### Worked example: the strain along [0001] under uniaxial stress at which Sc2AlInN4 (R-3m) reaches a given minimum direct gap

At what strain along [0001] under uniaxial stress does the minimum direct gap of Sc2AlInN4 (R-3m) reach 2.215 eV, to within 0.010 eV? We answer this with calculations using PBE in CP2K. It should be borne in mind that the atomic positions and cell shapes come from a prior relaxation with PBEsol. Runs are available at -2, -1, 0, +1 and +2 % only, so the answer must be sought among these settings.

We begin at 0 % and obtain 2.111 eV. We are below the target, but with only one point we cannot say which way to move. A run at −1 % gives 2.167 eV. A linear estimate from the last two runs puts the target at roughly −1.9 %. The nearest setting we can use is −2 %, and there the result is 2.220 eV. This meets the target of 2.215 eV within the tolerance, and the search ends after three runs.